We sought the share of Ru replaced by Ir at which the volume per atom of RuO2 (rutile) reaches 10.613 Å³, within 0.010 Å³, using vdW-DF3-opt2 calculations in Quantum ESPRESSO. Runs are available at 0, 25, 50, 75 and 100 % and at no other settings.

At 75 %, the calculated value is 10.686 Å³. This is too high, and since a single run does not indicate which direction to take, a second run was performed at 25 %. It gives 10.546 Å³.

The last two values, joined by a straight line, point to about 49 %. Since 50 % is the closest available setting, it was used next and gives 10.615 Å³. With the target of 10.613 Å³ now matched within the tolerance, the search ends after three runs.